The question addressed here is which of 9 films that contain barium has an electron affinity of 4.71 eV, within 0.10 eV. The electron affinity is calculated with PBEsol in SIESTA, one candidate at a time. Prior to these calculations, all structures were relaxed with r2SCAN.

The band gap of each candidate is known from earlier calculations and is listed below.

| candidate | crystal structure | film | band gap (eV) |
|---|---|---|---|
| BaZrS3(100) | Pnma | 14.2 Å | 1.147 |
| BaRu2O6(11-20) | P-31m | 5.3 Å | 0.387 |
| Ba2FeBiO6(110) | Fm-3m | 8.7 Å | 0.310 |
| BaZnF4(010) | Cmc2_1 | 7.3 Å | 4.900 |
| BaMgC2O6(11-20) | R-3m | 10.1 Å | 3.825 |
| BaO2(110) | I4/mmm | 16.0 Å | 2.145 |
| BaNiF4(010) | Cmc2_1 | 14.4 Å | 0.546 |
| BaSnS2(010) | P2_1/c | 12.1 Å | 1.904 |
| BaHfAs2(11-20) | R-3m | 8.0 Å | 0.313 |

For films that contain barium, earlier results indicate that the electron affinity is mostly smaller where the band gap is larger. The choice of the next candidate follows this. A first calculation for BaMgC2O6(11-20) yields 2.34 eV. Since the value is too low, a candidate with a smaller band gap follows, namely BaZrS3(100) with 1.147 eV. The calculation gives 4.65 eV. This crystal is therefore the one sought, and the search ends.